**Which of the crystals that contain nitrogen comes closest to a target minimum direct gap**

Among 9 crystals that contain nitrogen, which one reaches a minimum direct gap of 6.6 eV, within 0.2 eV? Candidates are calculated one by one with PBE0 in VASP. All calculations start from structures already relaxed with PBEsol. Each candidate's mean atomic mass is already available and listed here.

```
candidate          mean atomic mass (u)
YSc2InN4 (P1)                        44
ScAlN2 (P-4m2)                       25
Al2Ga3P4N (R3m)                      40
Ga2InB2N5 (I-4m2)                    35
Sc2AlGaN4 (Pmmm)                     30
Al3BN4 (Pm)                          18
MgScGaSnN4 (Pm)                      39
MgSiN2 (Pna2_1)                      20
Sc2AlGaN4 (Imm2)                     30
```

Among crystals that contain nitrogen, a higher mean atomic mass mostly goes with a smaller minimum direct gap, at least in earlier results. That is a useful guide here.

Starting with Ga2InB2N5, the result is 3.7 eV. Since the result is below the target, I picked MgSiN2, with a lower mean atomic mass of 20 u, and got 6.7 eV. Close enough: this is the crystal that was wanted.